We look for the share of Nb replaced by Ta that brings the Young's modulus of NbN (I4_1md) to 557.89 GPa (tolerance 2.00 GPa), calculating with PBE in the unnamed code. Settings available for runs: 0, 25, 50, 75 and 100 %. Intermediate values are not covered.

At 75 %, the calculation gives 593.82 GPa. The value is too high. With a single point the direction is unclear, so we try 50 %, which gives 581.97 GPa.

This moves toward the target without reaching it. Going on to 0 % gives 557.99 GPa. With this result inside the tolerance, the search is complete.